The density of crystals of space group Cmmm and the search for a target value

Among 12 crystals of space group Cmmm, one with a density of 8.926 g/cm³ (tolerance 0.300 g/cm³) is sought. Each candidate is calculated in turn with PBE in VASP.

Each candidate's mean atomic mass is known beforehand and given below.

| candidate | mean atomic mass (u) |
|---|---|
| LuGa2Pd | 105.2 |
| LiZn | 36.2 |
| CoNiCu2 | 61.2 |
| NbAl8CuRh2 | 48.2 |
| Ni5Pt | 81.4 |
| Ba2SrZrTi2O9 | 46.2 |
| Sc5InN6 | 35.3 |
| GaCuO2 | 41.3 |
| MgFeF4 | 26.0 |
| MnFe6Pt | 73.1 |
| Na6BrCl5 | 32.9 |
| InAsO4 | 42.3 |

For crystals of space group Cmmm, earlier results link a higher mean atomic mass mostly to a higher density. The next candidate is picked accordingly.

First: NbAl8CuRh2, giving 4.441 g/cm³. Too low, hence Ni5Pt, with mean atomic mass 81.4 u, which is higher. It gives 11.495 g/cm³. The last two results, joined by a straight line, point to a mean atomic mass near 69.3 u. MnFe6Pt, at 73.1 u, comes nearest and gives 9.942 g/cm³. A linear estimate places the target near a mean atomic mass of 67.7 u. Of the remaining candidates, CoNiCu2 (61.2 u) is closest and yields 8.879 g/cm³. The result meets 8.926 g/cm³ within the tolerance, and this crystal is the one looked for.